# ZnCd3Te4 (Cm): setting the band gap through the choice of share of Cd replaced by Mg

To find the share of Cd replaced by Mg at which ZnCd3Te4 (Cm) has a band gap of 1.375 eV (within 0.050 eV), I ran a series of PBEsol calculations in VASP. Calculations can only be run at the following settings: 0, 33.3, 66.7 and 100 %.

At 100 %, the calculation gives 1.630 eV.

With the first run at the end of the available range giving a value that is too high, all remaining settings lie on one side of it. Of these, 33.3 % is tried next and gives 1.025 eV.

A straight line through the last two runs reaches the target at about 72 %. The nearest available setting is 66.7 %, which gave 1.379 eV.

This meets the target within the tolerance. The search is complete after three runs.